The task was to find the pressure that brought the minimum direct gap of Sr2HfSnO6 (P4/m) to 4.586 eV, within 0.030 eV. Each run was a PBEsol calculation done in VASP. We restricted ourselves to 0, 4, 8 and 12 GPa, because no calculations could be carried out at any other setting.

We started at 8 GPa and got 4.383 eV. We were below the target and did not yet know the direction, so we tested 4 GPa. The result was 4.175 eV. Using a linear estimate from the last two runs, we expected the target at about 11.9 GPa. The run at 12 GPa, the nearest available setting, gave 4.576 eV. That was close enough, and the search ended here.